The task is to find, among 11 films with (110) faces that contain copper, a crystal whose work function is 3.760 eV to within 0.040 eV. Each candidate is calculated separately using GPAW with PBE. The table below gives the mean nearest-neighbour distance of each candidate, as known from earlier calculations.

```json
[
  {"candidate": "CuSnAs2(110)", "crystal structure": "I-42d", "film": "4.1 Å", "mean nearest-neighbour distance (Å)": 2.410},
  {"candidate": "Ti2Cu5Au3(110)", "crystal structure": "–", "film": "10 Å, Ti at the surface", "mean nearest-neighbour distance (Å)": 2.674},
  {"candidate": "CuPt(110)", "crystal structure": "P4/mmm", "film": "7.8 Å", "mean nearest-neighbour distance (Å)": 2.641},
  {"candidate": "YZr2Cu3(110)", "crystal structure": "–", "film": "7 Å, Zr at the surface", "mean nearest-neighbour distance (Å)": 2.826},
  {"candidate": "Fe2NiCu(110)", "crystal structure": "P4/mmm", "film": "7.1 Å", "mean nearest-neighbour distance (Å)": 2.465},
  {"candidate": "AlCu(110)", "crystal structure": "P4/mmm", "film": "8.2 Å", "mean nearest-neighbour distance (Å)": 2.599},
  {"candidate": "AlCuRu(110)", "crystal structure": "–", "film": "8 Å, Ru at the surface", "mean nearest-neighbour distance (Å)": 2.439},
  {"candidate": "CuSn4(110)", "crystal structure": "Ccce", "film": "8.5 Å", "mean nearest-neighbour distance (Å)": 2.704},
  {"candidate": "TiZn2Cu(110)", "crystal structure": "–", "film": "8 Å, Ti at the surface", "mean nearest-neighbour distance (Å)": 2.659},
  {"candidate": "AlInCu(110)", "crystal structure": "–", "film": "8 Å, In at the surface", "mean nearest-neighbour distance (Å)": 2.517},
  {"candidate": "AlCu2Mo(110)", "crystal structure": "P4/mmm", "film": "3.9 Å", "mean nearest-neighbour distance (Å)": 2.478}
]
```

Earlier results for films with (110) faces that contain copper indicate that the work function tends to be smaller when the mean nearest-neighbour distance is larger, so I chose candidates with this in mind. First I calculated AlInCu(110), and the work function is 4.201 eV. The value is above the target. I therefore chose CuPt(110), with its larger mean nearest-neighbour distance of 2.641 Å, and got 5.185 eV. The result for CuPt(110) moved away from the target, against the rule of thumb, so the mean nearest-neighbour distance is not all that counts. I continue the search. Since the result is too high, I moved to YZr2Cu3(110), whose mean nearest-neighbour distance is larger at 2.826 Å. The result is 3.749 eV. This crystal is the one that matches the target of 3.760 eV, so the search is complete.